Which of 11 crystals of four elements has a band gap of 2.229 eV, within 0.100 eV? The band gap is calculated with PBE in PySCF, one candidate at a time.

Each candidate's mean atomic mass, known beforehand, is listed below.

| candidate | structure | mean atomic mass (u) |
|---|---|---|
| Ba2TaBiO6 | Pmm2 | 76 |
| HfSi2SnO8 | I-4m2 | 40 |
| In4SbAsP2 | Pm | 90 |
| InSbAsP | Pmm2 | 86 |
| Nb2AsPO10 | P-4m2 | 32 |
| ZrTiPb2O6 | Amm2 | 65 |
| Pb12TeSeS10 | C2/m | 126 |
| GaAuTeSe | P4/mmm | 118 |
| Cs3KAg2As2 | Pm | 100 |
| AlIn2BiP2 | P3m1 | 88 |
| Ca2ZrHfO6 | P4/mmm | 45 |

For crystals of four elements, a higher mean atomic mass has mostly gone with a smaller band gap in earlier results. This guides the choice here.

For HfSi2SnO8, taken first, the calculated band gap is 2.472 eV. The value is too high, so the next pick has a higher mean atomic mass. ZrTiPb2O6, with 65 u, gives 2.238 eV. Match found: this is the crystal that was looked for. Search closed.